Problem: at which share of S replaced by Se does the mean nearest-neighbour distance of YS (rock salt) reach 2.789 Å, within 0.006 Å? Calculations with PBEsol in Quantum ESPRESSO 7.5 answer this. Only the following settings are available: 0, 25, 50, 75 and 100 %.

The first run, at 25 %, gives 2.759 Å. Since the value is too low and a single run gives no direction, a second run follows at 50 %, with 2.788 Å. Since this lies within the tolerance of the target value, no further runs are needed.